We look for the biaxial strain in the (0001) plane that gives YbGePCl (R3m) a mean nearest-neighbour distance of 2.6274 Å, within 0.0010 Å, using rev-vdW-DF2 calculations in VASP 6.6.1. Keep in mind that calculations are possible at -0.8, 0, +0.8 and +1.6 % only.

At 0 %, the first run gives 2.6083 Å. So far the result is too low, and it is known that stretching a crystal usually moves its atoms apart. The search therefore continues with +0.8 % and obtains 2.6178 Å.

The last two runs, joined by a straight line, point to about +1.61 %. At +1.6 %, the nearest setting available, the result is 2.6272 Å. With this, the result is within the tolerance and we stop after three runs.

The table below lists every run described above, in the order in which they were made.

```
strain (%)  mean nearest-neighbour distance (Å)
0                                        2.6083
0.8                                      2.6178
1.6                                      2.6272
```